# Searching among crystals of space group R-3m that contain lead for a given density

Worked exercise: from a list of 11 crystals of space group R-3m that contain lead, identify one with a density of 9.67 g/cm³, give or take 0.20 g/cm³. The calculations use WC in SIESTA and are done one by one. For every candidate the mean atomic mass is known beforehand, as listed here.

| candidate | mean atomic mass (u) |
|---|---|
| CaPbF4 | 54 |
| BaPb3 | 190 |
| BaPbBr6 | 103 |
| Pb2SeS | 131 |
| BaPbF6 | 57 |
| SrPb3 | 177 |
| Pb2SO | 116 |
| BaPbH6 | 44 |
| MgPbN2 | 65 |
| Pb8TeSeS6 | 129 |
| BaPbCl6 | 70 |

Among crystals of space group R-3m that contain lead, a higher mean atomic mass has mostly gone with a higher density in earlier results, and this guides which candidate to try.

Take Pb2SO first. Its calculated density is 9.00 g/cm³.

The target has not been reached, and so the next choice is Pb2SeS, with a higher mean atomic mass (131 u). This gives 7.92 g/cm³.

Against expectation, Pb2SeS moves us away from the target, so the mean atomic mass alone cannot guide the choice. We go on. Since the value is too low, we choose SrPb3, with a higher mean atomic mass of 177 u, and obtain 9.49 g/cm³.

This crystal is therefore the one we wanted, found after three runs.